Calculations with r2SCAN+D3(BJ) in VASP are used to locate the biaxial strain in the (001) plane at which SeC2S2N2 (Pnma) has a minimum direct gap of 2.51 eV, within 0.01 eV. Calculations are available only at 0, +1.2, +2.4 and +3.6 %.

The initial run is made at 0 % and gives 2.60 eV. A value that is too high at the extreme setting of the range leaves only one direction open. The search continued with +1.2 % and obtained 2.57 eV.

From a linear estimate through the last two points, the target lies at about +3.6 %. The next run therefore uses +3.6 % and gives 2.51 eV. This meets the target 2.51 eV within the tolerance, and no further run is needed.